# Finding a crystal with a given Young's modulus among crystals that contain tantalum

Which of 14 crystals that contain tantalum has a Young's modulus of 270 GPa, within 20 GPa? The Young's modulus is calculated for one candidate at a time with r2SCAN in the unnamed plane-wave code. Known mean nearest-neighbour distances from earlier calculations, one per candidate:

```
candidate	structure	mean nearest-neighbour distance (Å)
TaVWC2	R3m	2.1153
TiTaW2	P4/mmm	2.7707
TaNb2VC4	I-4m2	2.1823
TaPbS2	P6_3/mmc	2.5931
TaGaCd2As4	Pmm2	2.4925
TaNb2P3	P-6m2	2.5393
Ta2WN3	P-62m	2.0524
Ta3NbC4	Cmmm	2.2246
Ta3Mo3C5N	P2	2.2028
TaNb2Ru3	P4/mmm	2.7092
TiTa3Al2C2	P3m1	2.3275
TaMo2N3	R32	2.1881
TaV2N3	R32	2.1004
Ta4NbMo	C2/m	2.7826
```

The choice follows a trend from earlier results for crystals that contain tantalum: where the mean nearest-neighbour distance is larger, the Young's modulus is mostly lower.

TaGaCd2As4 is calculated first and gives 50 GPa. Since the value falls short of the target, we pick TaNb2VC4, with a smaller mean nearest-neighbour distance of 2.1823 Å. Its result is 528 GPa. A straight line through the two latest results reaches the target at a mean nearest-neighbour distance near 2.3497 Å. TiTa3Al2C2 has the closest mean nearest-neighbour distance of the remaining crystals, 2.3275 Å, and yields 323 GPa. No untried candidate has a mean nearest-neighbour distance between 2.3275 Å and 2.4925 Å, which is where the results and the search rule place the wanted crystal. The search therefore stops here. Of all results, the one for TiTa3Al2C2 came closest, with 323 GPa.